We seek the pressure that brings the band gap of ZnS (P6_3mc) to 2.480 eV. The tolerance is 0.020 eV. Calculations use PBEsol in VASP. Calculations are available only at 0, 2, 4, 6 and 8 GPa.

The first run, at 0 GPa, gives 2.104 eV. The search began at an end of the available settings. That result falls short of the target. The next candidate is 2 GPa, on the only side left. It yields 2.210 eV. The last two runs suggest, by a straight line, about 7.1 GPa. The closest setting we can use is 8 GPa. It yields 2.480 eV. The result lies within the tolerance. The search ends after three runs.

A full list of the runs, in order, is given below.

| pressure (GPa) | band gap (eV) |
|---|---|
| 0 | 2.104 |
| 2 | 2.210 |
| 8 | 2.480 |